I looked for the biaxial strain in the (001) plane at which AlGaIn6N8 (Pm) has a mean nearest-neighbour distance of 2.0780 Å, allowing 0.0006 Å either way, and used PBE in VASP 6.6.1 for every run. The available settings are -1.5, -1, -0.5 and 0 %. No runs are possible between or beyond these values.

The first run, at -0.5 %, gave 2.0740 Å. The current value is too low. Stretching a crystal usually moves its atoms apart, so I chose 0 % as the next setting. It gave 2.0781 Å.

Since this lies within the tolerance, no further runs were needed. The search took two runs in total. Interpolating between the runs, I estimate that exactly 2.0780 Å would be reached at about -0.012 %.